Target: minimum direct gap of SnPbO2 (single layer) equal to 2.270 eV ± 0.020 eV, varying the biaxial strain in its plane. Method: PBE, run in GPAW. The set of permitted settings is restricted to 0, +1, +2 and +4 %.

The search begins at 0 %, where the value obtained is 2.500 eV. An extreme setting was used first and gave a value above the target. The search is thus confined to the settings on the opposite side, of which +2 % is taken next. It yields 2.274 eV. At +2 %, with 2.274 eV, the target of 2.270 eV is met after two runs.